The question was which of 11 films that contain tungsten comes to a surface energy of 2.554 J/m², within 0.030 J/m². I calculated the surface energy one candidate at a time with EAM in LAMMPS 22 Jul 2025. The following table gives the mean nearest-neighbour distance of all the candidates, as found in earlier calculations.

```
candidate,crystal structure,film,mean nearest-neighbour distance (Å)
W2Mo5(001),C2/m,10.5 Å,2.68
Ta4W(100),I4/m,10.9 Å,2.78
TaW2Mo2(010),Fmm2,4.5 Å,2.71
TiW4(001),C2/m,8.2 Å,2.68
TaW2(010),Fmmm,6.9 Å,2.74
Ti2TaW3(11-20),P3m1,9.0 Å,2.75
ReW4(0001),R-3m,13.6 Å,2.68
W2Mo3(010),Fmmm,4.4 Å,2.69
WMo5(100),C2/m,15.4 Å,2.69
W3Mo2(010),Fmmm,4.5 Å,2.70
TaW(100),P2/m,9.4 Å,2.69
```

For films that contain tungsten, earlier results show the mean nearest-neighbour distance and surface energy mostly move in opposite directions: where the mean nearest-neighbour distance is larger, the surface energy is mostly lower. That guided the choice. For ReW4(0001), the first one I calculated, the result was 3.053 J/m². Since the result was above the target, I moved to TaW2(010), with a larger mean nearest-neighbour distance of 2.74 Å, and got 2.355 J/m². The last two results, joined by a straight line, point to a mean nearest-neighbour distance of about 2.72 Å. Among the remaining crystals TaW2Mo2(010) is closest, with 2.71 Å, and it gave 2.282 J/m². Against expectation, the value for TaW2Mo2(010) drifted away from the target, a sign that the mean nearest-neighbour distance is not all that matters. I went on searching. To bring the value up, the next candidate needed a smaller mean nearest-neighbour distance, so I took WMo5(100) (2.69 Å), which gave 2.546 J/m². This is therefore the crystal the search was meant to find, reached after four runs.